**A search over the biaxial strain in the (0001) plane for a chosen band gap of HfSiC2 (P6_3mc)**

This search aims to find the biaxial strain in the (0001) plane at which HfSiC2 (P6_3mc) attains a band gap of 0.76 eV, to within 0.03 eV, using PBE calculations in GPAW. Before these calculations, the structures had been relaxed with PBEsol. Because the runs could be performed only at -1.6, -0.8, 0, +0.8 and +1.6 %, the search for the wanted value is restricted to these settings.

The first run, at 0 %, gives 1.02 eV. Since the value is too high and one point gives no direction, we try −0.8 % next, which yields 0.89 eV. From the last two runs, a linear estimate puts the target at roughly −1.60 %. At −1.6 %, the closest setting available, the result is 0.76 eV. This lies within the tolerance, so the search ends here.